Biaxial strain in the (001) plane as a control parameter for the band gap of In5AsP4 (I-4m2)

Aim of this experiment: find the biaxial strain in the (001) plane that brings the band gap of In5AsP4 (I-4m2) to 0.336 eV (tolerance 0.003 eV). Method: PBE+D4, as implemented in CP2K. Keep in mind that calculations are possible at -1.5, -0.75, 0, +0.75 and +1.5 % and at no other settings.

Run 1 is made at -0.75 %. Result: 0.342 eV. The value is above the target. A single run does not show the direction, so we try 0 % next and obtain 0.334 eV.

Since this value is within the tolerance, we stop here, after two runs. An interpolation between the runs places the exact value of 0.336 eV at about -0.188 %.